The work function is to be calculated with PBE in VASP, one crystal at a time, until one of 13 films that contain aluminium is found with a value of 4.300 eV, within 0.030 eV.

The mean nearest-neighbour distance of each candidate is known from earlier calculations and is listed in the table below.

\begin{tabular}{lrrr}
\hline
candidate & crystal structure & film & mean nearest-neighbour distance (Å) \\
\hline
Al3B2As3P2(11-20) & R3m & 5.6 Å & 2.15 \\
Mg3Zn5Al2(100) & – & 8 Å, Al at the surface & 2.68 \\
AlCu(10-11) & R-3m & 7.2 Å & 2.48 \\
Al2NiAg(11-20) & R3m & 8.6 Å & 2.53 \\
AlCoCu(110) & half-Heusler & 3.9 Å & 2.39 \\
Al3CoNi2(010) & Cmmm & 18.4 Å & 2.47 \\
LiAl3(100) & I4/mmm & 12.1 Å & 2.80 \\
YAlSi(110) & Cmcm & 11.2 Å & 2.72 \\
AlAgRhRu(110) & F-43m & 6.6 Å & 2.58 \\
Al6Co(010) & Immm & 9.4 Å & 2.59 \\
VAlBi(0001) & P3\_112 & 7.2 Å & 2.72 \\
AlRh(110) & CsCl type & 10.6 Å & 2.55 \\
AlNi2Sb(100) & Pmn2\_1 & 5.8 Å & 2.46 \\
\hline
\end{tabular}

Earlier results for films that contain aluminium show that those with a larger mean nearest-neighbour distance mostly have a smaller work function. This guides the choice of the next candidate.

Starting with LiAl3(100), the calculated work function is 4.077 eV.

Because the last result falls short of the target, Mg3Zn5Al2(100) is taken next for its smaller mean nearest-neighbour distance of 2.68 Å. Its result is 4.167 eV.

A linear estimate from the last two results places the target near a mean nearest-neighbour distance of 2.50 Å. The closest remaining candidate is AlCu(10-11), with 2.48 Å, which yields 4.295 eV.

The deviation is within the tolerance. The crystal sought has therefore been found after three runs.